This entry searches 12 crystals of space group C222 for a band gap of 1.79 eV, within 0.20 eV. Each candidate is calculated in turn with r2SCAN in VASP 6.6.1. The crystal structures had been relaxed with PBEsol before these calculations.

Each candidate is listed below with its mean atomic mass, which is already known.

```
candidate      mean atomic mass (u)
Li2Ta3NbIn2N8                    62
Hf3WO8                           71
Ti2GeO6                          29
Zr2TiGeO8                        36
Ge2SnO6                          40
Ti2SiO6                          24
AgAuSn8                         125
Zr2GeO6                          39
TiTa2Si6                         64
AuSn8Sb                         127
Ti2SnO6                          34
Ga6AsP5                          54
```

For crystals of space group C222, the band gap mostly falls as the mean atomic mass rises. Earlier results show this. The choice of the next candidate follows it.

The first run is for Ti2SiO6. Its band gap is 4.13 eV.

Too high. TiTa2Si6 is chosen next for its higher mean atomic mass of 64 u. The result is 0.00 eV.

The value falls short. Moving to a lower mean atomic mass, the next candidate is Ti2SnO6 (34 u). It gives 4.09 eV.

A linear estimate from the last two results gives a mean atomic mass of about 51 u. The closest remaining candidate is Ga6AsP5, at 54 u. The result is 1.75 eV.

That is close enough to 1.79 eV. This crystal is the one looked for.